**Finding the right thickness of a film with (10-10) faces for a target electron affinity in MgTe (wurtzite)**

My question here is simple: what thickness of a film with (10-10) faces brings the electron affinity of MgTe (wurtzite) to 3.452 eV, give or take 0.010 eV? To find out, I ran PBEsol calculations in Quantum ESPRESSO. The settings available to me were limited to 4, 7.9, 11.9 and 15.8 Å.

I began with 4 Å, which gives 2.967 eV. Because I had started at an extreme setting and fallen short, there was only one direction left to go. I moved to 7.9 Å and obtained 3.405 eV. Right direction, not far enough. The next run, at 11.9 Å, gives 3.425 eV. The last step helped but was not enough. Going on to 15.8 Å, I obtained 3.458 eV. This is within the tolerance, so the search is over.

The following table collects each of the runs mentioned so far, from first to last.

```
thickness (Å)  electron affinity (eV)
4                               2.967
7.9                             3.405
11.9                            3.425
15.8                            3.458
```